To find which of 12 crystals of three elements has a minimum direct gap of 0.87 eV within 0.09 eV, calculations with LDA in GPAW 26.7.0 were carried out candidate by candidate. The crystal structures had previously been relaxed with r2SCAN.

For all candidates, the mean atomic mass is known in advance, as listed below.

```
candidate                  mean atomic mass (u)
AgGaS2 (I-42d)                             60.4
HfSnO4 (R-3m)                              60.2
YAlP2 (P3m1)                               44.5
ZrSnO4 (Cmmm)                              45.7
Zn2CdSe3 (Cmc2_1)                          80.0
YGaN2 (C2/m)                               46.7
TiSi3O8 (C2/m)                             21.7
CsGeI3 (cubic perovskite)                 117.2
Zn3CdTe4 (Pmm2)                           102.4
BeTeO4 (I-4)                               33.4
Pb10SeS9 (C2/m)                           122.0
CaCu2O4 (I4_1/a)                           33.0
```

In the search, use was made of the tendency, seen in earlier results for crystals of three elements, of a higher mean atomic mass to go mostly with a smaller minimum direct gap.

The calculation for Zn3CdTe4, taken first, gave 0.76 eV. A crystal with a lower mean atomic mass was needed after this low value, and Zn2CdSe3, at 80.0 u, was calculated, giving 0.81 eV. Since the result corresponds to the target of 0.87 eV, this crystal was taken as the one sought.